We seek, among 14 crystals that contain hydrogen, a crystal whose minimum direct gap equals 0.735 eV to within 0.100 eV, calculating the minimum direct gap of each candidate in turn with SIESTA 5.4.2 using PBE.

Earlier calculations provide the formation energy for every candidate, as summarised below.

| candidate | formation energy (eV/atom) |
|---|---|
| Sr2PH (P3m1) | -0.9258 |
| YH2F (P4/mmm) | -1.6213 |
| MoSnH2O6 (R-3) | -1.2508 |
| MoGeH2O6 (R-3) | -1.2233 |
| LaYH2O4 (Pm) | -2.6511 |
| CaGaSnH (P3m1) | -0.4131 |
| CsAsH2O4 (P2_1/m) | -1.3250 |
| BaSrFeH6 (F-43m) | -0.5790 |
| AlHO2 (Pnma) | -2.3327 |
| Li2NiH4 (I4/mmm) | -0.2741 |
| BaZnFeH6 (F-43m) | -0.1450 |
| YBiH2O4 (Pm) | -1.9055 |
| RbNaH2O2 (Pm) | -1.3344 |
| Li2HCl (P4/mbm) | -0.9611 |

The choice of candidates was guided by earlier results for crystals that contain hydrogen, in which a higher formation energy is mostly accompanied by a smaller minimum direct gap.

LaYH2O4 is taken as the first candidate and yields 4.033 eV.

Too high a result leads next to Sr2PH, whose formation energy of -0.9258 eV/atom is higher, and the calculation gives 1.874 eV.

As the result exceeds the target, the search turns to a crystal with a higher formation energy, namely Li2NiH4 (-0.2741 eV/atom), and obtains 0.697 eV.

This crystal is therefore the one that was sought, and the search ended there.